Search over share of Ge replaced by Si for a wanted lattice parameter c of AlGaGeO5 (Pc)

The lattice parameter c of AlGaGeO5 (Pc) is to reach 10.120 Å within 0.010 Å. The share of Ge replaced by Si needed is found by calculations with PBE in the unnamed plane-wave code. Calculations can be run at 0, 25, 50, 75 and 100 % and at no other settings.

First run at 50 % gives 10.054 Å. The value is too low, and the direction is not yet known. A second run at 25 % gives 10.083 Å. Moving further the same way, to 0 %, gives 10.114 Å. That matches 10.120 Å within tolerance, and the search stops here, after three runs.

Each run above, listed in sequence:

| share replaced (%) | c (Å) |
|---|---|
| 50 | 10.054 |
| 25 | 10.083 |
| 0 | 10.114 |